Searching crystals that contain aluminium for a target band gap

Out of 13 crystals that contain aluminium, we want one whose band gap comes to 1.736 eV, with a tolerance of 0.100 eV. The band gap is computed with PBE0 in VASP 6.6.1, one candidate after another. We did not relax the structures with the same method. They had already been relaxed with r2SCAN. For every candidate, the mean atomic mass is known beforehand and listed here.

```json
[
  {"candidate": "ScAlGaInAs4", "structure": "Pm", "mean atomic mass (u)": 69.52},
  {"candidate": "Al2Ga4P3N3", "structure": "C222", "mean atomic mass (u)": 38.98},
  {"candidate": "Sr2Al3Ge3PbH3", "structure": "R3", "mean atomic mass (u)": 57.02},
  {"candidate": "YSc2Al2N5", "structure": "C2/m", "mean atomic mass (u)": 30.28},
  {"candidate": "YScAlN3", "structure": "Amm2", "mean atomic mass (u)": 33.81},
  {"candidate": "La2Al3BiO9", "structure": "P-3m1", "mean atomic mass (u)": 47.45},
  {"candidate": "ScAl2InN4", "structure": "I-4m2", "mean atomic mass (u)": 33.72},
  {"candidate": "Al2AsP", "structure": "P3m1", "mean atomic mass (u)": 39.96},
  {"candidate": "AlAs", "structure": "Pa-3", "mean atomic mass (u)": 50.95},
  {"candidate": "AlIn2Sb3", "structure": "C222_1", "mean atomic mass (u)": 103.65},
  {"candidate": "InAlSb2", "structure": "R3m", "mean atomic mass (u)": 96.33},
  {"candidate": "Sc2AlIn3N6", "structure": "Fmmm", "mean atomic mass (u)": 45.45},
  {"candidate": "AlGaSbAs", "structure": "Cm", "mean atomic mass (u)": 73.35}
]
```

Earlier results for crystals that contain aluminium show that those with a higher mean atomic mass mostly have a smaller band gap. We use this to guide the choice. We start with Sr2Al3Ge3PbH3, which gives 1.543 eV. That is too low, so we move to a crystal with a lower mean atomic mass: La2Al3BiO9, at 47.45 u. It gives 5.150 eV. Drawing a straight line through the last two points, we expect the target near a mean atomic mass of 56.51 u. We pick AlAs (50.95 u), the nearest remaining, and get 1.708 eV. This is the crystal we were looking for, so the search stops here.